Which of 13 crystals of space group P4mm has a density of states near the Fermi level of 0.824 states/eV per atom, within 0.020 states/eV per atom? The density of states near the Fermi level is calculated for one candidate at a time with rSCAN in VASP 6.6.1. All calculations start from geometries previously relaxed with PBEsol.

Known values of mean atomic mass for the candidates are listed in the following table.

| candidate | mean atomic mass (u) |
|---|---|
| Co3Pd3Pt2 | 111 |
| BaPd2TeC | 98 |
| Al3NiRhRu | 57 |
| Fe3Ni3Pt2 | 92 |
| MnFe6CoNi2 | 57 |
| ZrTaZnPt | 133 |
| InCuO2 | 53 |
| Fe6CoNi2Pd | 62 |
| ReMoO6 | 47 |
| AlGaCoPd | 66 |
| YTaCu2Si4 | 64 |
| Mn3GaCo3Ge | 60 |
| Co3Ni3Pt2 | 93 |

Among crystals of space group P4mm, a higher mean atomic mass has in earlier results mostly gone together with a higher density of states near the Fermi level. The search makes use of this tendency.

InCuO2 is calculated first. Its density of states near the Fermi level is 0.285 states/eV per atom. The result is too low, so a crystal with a higher mean atomic mass is taken next: Co3Pd3Pt2, with a mean atomic mass of 111 u. It gives 0.738 states/eV per atom. The last value being too low, ZrTaZnPt follows, with a higher mean atomic mass of 133 u. It returns 0.832 states/eV per atom. Since the value is sufficiently close to the target of 0.824 states/eV per atom, this is the crystal that was being looked for. The search required three runs.